The volume per atom of InAlN2 (Cm) is to be brought to 13.040 Å³, within 0.007 Å³, by choosing the strain along [010] under uniaxial stress. Each run is a PET-OMat-S calculation in UPET 0.3.1. The runs are restricted to -2.25, -1.5, -0.75 and 0 %, and no other settings are available.

A first calculation at -0.75 % yields 13.091 Å³. At present the value is too high. It is known that stretching a crystal usually gives it more volume, so the search moves to -2.25 %. This gives 12.990 Å³. A linear estimate from the last two runs puts the target near -1.51 %. We take the closest setting, -1.5 %, and obtain 13.041 Å³. That is close enough to the target, so we stop here.